## Search among bismuth vacancies in crystals that contain oxygen for a given defect formation energy

I searched 10 bismuth vacancies in crystals that contain oxygen for a defect formation energy of 6.6 eV within 0.1 eV. The defect formation energy of each candidate was computed individually with PBE in VASP. The maximum shift of a host atom of each candidate is known from earlier calculations and is listed in the following table.

| candidate | crystal structure | defect | max. shift of a host atom (Å) |
|---|---|---|---|
| CuBiTeO | P4/nmm | Bi vacancy, cell of 31 atoms | 0.21 |
| Sc2AlBiO6 | R3 | Bi vacancy, cell of 39 atoms | 0.35 |
| TiWBi2O8 | C2 | Bi vacancy (site 1 of 2), cell of 23 atoms | 0.46 |
| ScFe2BiO6 | R3 | Bi vacancy, cell of 39 atoms | 0.34 |
| AlFeBi2O6 | R3 | Bi vacancy (site 1 of 2), cell of 29 atoms | 0.35 |
| ScFeBi2O6 | R3 | Bi vacancy (site 1 of 2), cell of 29 atoms | 0.29 |
| Bi2SeO2 | I4/mmm | Bi vacancy, cell of 24 atoms | 0.18 |
| TiMoBi2O8 | C2 | Bi vacancy (site 2 of 2), cell of 23 atoms | 0.67 |
| Bi13O20 | I23 | Bi vacancy (4-fold site), cell of 32 atoms | 0.82 |
| BiFeO3 | R3c | Bi vacancy, cell of 29 atoms | 0.37 |

The choice was guided by earlier results for bismuth vacancies in crystals that contain oxygen, in which a larger maximum shift of a host atom mostly came with a higher defect formation energy. A first calculation for the Bi vacancy in Bi2SeO2 gave 4.1 eV. With the result too low, a larger maximum shift of a host atom was called for, and the Bi vacancy in TiWBi2O8 (0.46 Å) came next, giving 6.5 eV. With this result inside the tolerance, this crystal is the one sought, found after two runs.